For BaZrHfPbO6 (Pmmm) we set out to find the biaxial strain in the (001) plane at which its minimum direct gap reaches 3.464 eV, within 0.020 eV, by calculation with PBEsol in VASP. Only the settings -1.5, 0, +1.5 and +3 % were available for runs, and no values between them have been computed.

The first run, at -1.5 %, gave 3.619 eV. Since the first result was too high and had come from a setting at the edge of the range, every remaining candidate lay on a single side of it. The search moved to 0 %, and this run gave 3.609 eV. The direction was right but the step was too small, so the following run went further, to +1.5 %, where we found 3.461 eV. Since this is within the tolerance, the search was complete. Interpolating between the runs, we estimate that exactly 3.464 eV would be reached at about +1.47 %.